Finding a crystal with a given band gap among films that contain indium

This example searches among 9 films that contain indium. The goal is a band gap of 0.89 eV, within 0.04 eV. Each run calculates one candidate with PBE in GPAW. Each candidate's mean nearest-neighbour distance is known from earlier calculations and is shown in the table.

| candidate | crystal structure | film | mean nearest-neighbour distance (Å) |
|---|---|---|---|
| In5W2(001) | – | 13 Å, W at the surface | 2.7912 |
| InSb(10-10) | wurtzite | 12.1 Å | 2.8345 |
| In2Ag(0001) | – | 7 Å, In at the surface | 2.9132 |
| Al3In(100) | I4/mmm | 4.2 Å | 2.9008 |
| In2SbP(11-20) | R3m | 6.7 Å | 2.6383 |
| Ga2In3As5(010) | Cm | 4.2 Å | 2.5202 |
| GaIn2Sb2As(11-20) | P3m1 | 6.7 Å | 2.6720 |
| InBP2(11-20) | P3m1 | 3.7 Å | 2.0414 |
| Ga4InAs5(100) | Imm2 | 6.2 Å | 2.5056 |

To choose, we look at earlier results for films that contain indium. There, a smaller band gap mostly goes with a larger mean nearest-neighbour distance.

First we calculate InSb(10-10). This gives 0.48 eV. The value is below the target. The next candidate should have a smaller mean nearest-neighbour distance. We take In2SbP(11-20), whose mean nearest-neighbour distance is 2.6383 Å. The result is 0.43 eV. For In2SbP(11-20) the value moved the wrong way. The rule of thumb fails here. The mean nearest-neighbour distance alone does not decide the result. We continue. We are too low. A crystal with a smaller mean nearest-neighbour distance should help. Ga4InAs5(100) has 2.5056 Å and gives 0.44 eV. Too low. We move to a smaller mean nearest-neighbour distance and choose InBP2(11-20) (2.0414 Å). This gives 0.89 eV. This is the crystal sought. We found it after four runs.